**Finding the biaxial strain in the (001) plane for a target minimum direct gap in TaAlO4 (Cmc2_1)**

At which biaxial strain in the (001) plane does the minimum direct gap of TaAlO4 (Cmc2_1) reach 3.430 eV, within 0.030 eV? We answer this with PBEsol calculations in VASP. Only the settings -1.5, -0.75, 0, +0.75 and +1.5 % are available for runs.

A first run at 0 % yields 3.287 eV. The result lies below the target. To find the direction, a second run at +0.75 % follows, giving 3.135 eV. A straight line through the two latest runs hits the target near -0.71 %, so the next run is at -0.75 %. It gives 3.435 eV. The result lies within the tolerance, and the search ends after three runs.